Strain along [0001] under uniaxial stress and the minimum direct gap of AlGaInN3 (P3m1)

We search for the strain along [0001] under uniaxial stress that brings the minimum direct gap of AlGaInN3 (P3m1) to 0.72 eV within 0.02 eV, using PBEsol in Quantum ESPRESSO. We can run calculations only at -2.4, -1.2, 0, +1.2 and +2.4 %.

The search begins at 0 %, which gives 0.81 eV. With the value too high and only one run done, we test -1.2 % to find the direction. It returns 0.88 eV.

From the last two runs, a linear estimate gives about +1.5 %. The closest setting is +1.2 %, and it gives 0.72 eV. This is close enough to 0.72 eV to meet the tolerance, so no further runs follow.